Finding the biaxial strain in the (001) plane that gives Si3Ge4Sn (P-43m) the wanted strain normal to the plane

For Si3Ge4Sn (P-43m), we look for the biaxial strain in the (001) plane at which the strain normal to the plane comes to 1.53 %, allowing 0.20 % either way. We use PBEsol in VASP 6.6.1 for each calculation. Only the settings -2, -1, +1 and +2 % can be used for the runs, so we have to pick from this list.

At +1 %, the first calculation gives -0.83 %. So far the value is too low. Here some physics helps: a crystal that is stretched in a plane usually gets thinner across it. Following that, we try -2 % and get 1.61 %. This falls within the tolerance, so the search is finished.